# Screening of crystals that contain magnesium for density

The search seeks, among 16 crystals that contain magnesium, one with a density of 3.066 g/cm³ to within 0.200 g/cm³, calculating each candidate in turn with PBE in the unnamed code. Known values of mean atomic mass for the candidates are as follows.

| candidate | mean atomic mass (u) |
|---|---|
| MgZrH5 (P4/mmm) | 17 |
| Mg2Ge2N (P4/mmm) | 42 |
| Mg5CdTe6 (P-4m2) | 83 |
| MgSnO4 (P6/mmm) | 35 |
| MgCd5S6 (P-3m1) | 65 |
| Mg2ZnS3 (I-4m2) | 35 |
| MgSn6N (P312) | 94 |
| CaMg6V (Amm2) | 30 |
| Mg4S (P-3m1) | 26 |
| Mg3TiN3 (P6_3/mmc) | 23 |
| Mg2Si (antifluorite) | 26 |
| Mg3Cd2Te3 (I4/mmm) | 85 |
| RbMg2 (P6/mmm) | 45 |
| BaMg6Cd (Amm2) | 49 |
| MgCd5O6 (P4/mmm) | 57 |
| Mg3ZnS4 (I-42m) | 33 |

In earlier results for crystals that contain magnesium, those with a higher mean atomic mass mostly showed a higher density. Candidates are chosen with this in mind.

Calculation begins with RbMg2, whose density is 2.010 g/cm³.

To raise the result, MgCd5O6, with a higher mean atomic mass of 57 u, is calculated next: 7.249 g/cm³.

From the last two results, a linear estimate gives a mean atomic mass of about 47 u. The closest candidate left is BaMg6Cd (49 u), which gives 2.969 g/cm³.

It is thus the crystal sought, found after three runs.